I wanted to find the strain along [100] under uniaxial stress at which the volume per atom of Si3Ge5 (Pmm2) reaches 21.408 Å³, within 0.020 Å³, using Tersoff calculations in LAMMPS 22 Jul 2025. In this setup, runs are possible only at -1.5, -0.75, 0, +0.75 and +1.5 %.

I started at 0 % and obtained 21.600 Å³. The value so far is too high. Since stretching a crystal usually gives it more volume, I moved to -1.5 %, which gave 21.416 Å³. The result lies within the tolerance of the target, so no further runs are needed.